This section asks which pressure gives NaBr (rock salt) a lattice parameter a of 5.78 Å, within 0.01 Å. Each run is a PBEsol calculation in GPAW 26.7.0. Runs can be carried out at 0, 0.5, 1, 1.5 and 2 GPa but not in between or beyond these settings.

The first run, at 0 GPa, gives 5.93 Å. So far the value is too high. Since pressure usually shortens the lattice parameters, the next run moves to the side that this points to, with 1 GPa, and gives 5.85 Å. From a linear estimate based on the last two runs, the target lies at about 1.87 GPa. Running at 2 GPa, the nearest available setting, yields 5.78 Å. This meets the tolerance, and the search ends here, having taken three runs in total.